Y2ScInN4 (C2/m): biaxial strain in the (100) plane required for a specified mean nearest-neighbour distance

This search looks for the biaxial strain in the (100) plane that brings the mean nearest-neighbour distance of Y2ScInN4 (C2/m) to 2.356 Å, to within 0.002 Å, using PET-MAD-S 1.6 calculations in UPET 0.3.1. Runs are available only at the following settings: -1, 0, +1 and +2 %.

The initial run is made at 0 % and gives 2.331 Å. The current value is too low. Since stretching a crystal usually moves its atoms apart, the next run uses +1 %, which gives 2.343 Å. A straight line through the last two runs reaches the target at about +2.1 %. The nearest available setting is +2 %, which gives 2.355 Å. This value is close enough to the target, and the search stops here.